This part searches for a value of the biaxial strain in the (11-20) plane that brings the volume per atom of B2PN (P3m1) to 8.7 Å³. Results within 0.1 Å³ count as a match. The method is PBE, and the program is VASP. Results can be computed for -1, 0, +1 and +2 %, but not for any other setting.

The search begins at +1 %. Here the result is 9.0 Å³. So far the result is too high. Since stretching a crystal usually gives it more volume, the next setting should be -1 %. The run with -1 % gives 8.7 Å³. The target of 8.7 Å³ is met within the tolerance. The search took two runs.